At what biaxial strain in the (0001) plane does the band gap of Sc2AlIn2N5 (R3m) come to 0.803 eV, within 0.009 eV? To answer this, we carried out PBEsol calculations with VASP. The setting can take only the values -1.2, 0, +1.2 and +2.4 %, and no other values were available for the calculations.

We started at 0 %, which gives 0.920 eV. The value is above the target. Since one run alone cannot tell us which way to go, we tried +2.4 % next and obtained 0.991 eV.

The last step took the value further from the target. Going the other way, to -1.2 %, gives 0.806 eV. With 0.806 eV at -1.2 %, the target is met, after three runs.